## Tuning the lattice parameter a of CsPbHCO3 (P-6m2) by pressure

The target is a lattice parameter a of 5.406 Å for CsPbHCO3 (P-6m2), with a tolerance of 0.007 Å. The setting varied is pressure, and each point is calculated with r2SCAN in VASP 6.6.1. Only 0, 1.5, 3 and 4.5 GPa can be used as settings for the runs.

At 0 GPa, the first calculation yields 5.457 Å.

The search moves to 1.5 GPa, because the value is too high and pressure usually shortens the lattice parameters. The result there is 5.407 Å.

This meets the target within the tolerance, which ends the search.